At which biaxial strain in the (0001) plane does the band gap of HfS2 (CdI2 type) reach 0.717 eV, within 0.020 eV? I ran PBE+D3(BJ) calculations in VASP 6.6.1 to find out. Calculations were possible at -3, -2, -1 and 0 %, and at no other settings.

The first calculation, at 0 %, gives 0.862 eV. The value from the first run is too high, and that run used the end setting of the range. So the only settings worth trying are on the opposite side. With -2 % the result is 0.723 eV. Close enough to the target of 0.717 eV. Done after two runs.